The aim is to find which of 11 crystals that contain copper has an elastic constant C44 of 26 GPa, within 3 GPa. The elastic constant C44 is calculated for one candidate at a time with PET-OMat-S in UPET.

The table below lists the volume per atom of each candidate as obtained in earlier calculations.

| candidate | structure | volume per atom (Å³) |
|---|---|---|
| BaGa4Cu3 | P4/mmm | 19.33 |
| ZnCuTeS | R3m | 22.55 |
| Ti2CuRu | P4mm | 14.61 |
| Mg2AlCuSe4 | I-42m | 24.46 |
| Al5CuWMo | P4/mmm | 14.78 |
| Al7Cu2Ru5 | P4/mmm | 13.49 |
| Zn5NiCu4 | P4/mmm | 12.77 |
| CuAuSnBi | P3m1 | 22.93 |
| In3Ni6CuAg2 | P-6m2 | 16.22 |
| TaCu6W | P4/mmm | 13.57 |
| CoCuSnBi | P3m1 | 19.20 |

For crystals that contain copper, a larger volume per atom has in earlier results usually been accompanied by a lower elastic constant C44. The next candidate was selected accordingly.

1. The search begins with Al7Cu2Ru5, which gives 103 GPa.
2. The result lies above the target, so CuAuSnBi, whose volume per atom is larger at 22.93 Å³, is calculated next. It yields 18 GPa.
3. By a straight line through the last two points, the target corresponds to a volume per atom of about 22.04 Å³. ZnCuTeS, with 22.55 Å³, is the closest of the remaining crystals and gives 17 GPa.
4. ZnCuTeS does not follow the rule of thumb, as its result lies further from the target. Factors other than the volume per atom thus contribute. The search proceeds. Since the result is too low, CoCuSnBi is chosen next for its smaller volume per atom of 19.20 Å³. Its calculated value is 45 GPa.
5. This result is too high, so a crystal with a larger volume per atom is taken next: BaGa4Cu3, with 19.33 Å³. It gives 25 GPa.

Its value lies within the tolerance, and it is thus the crystal sought.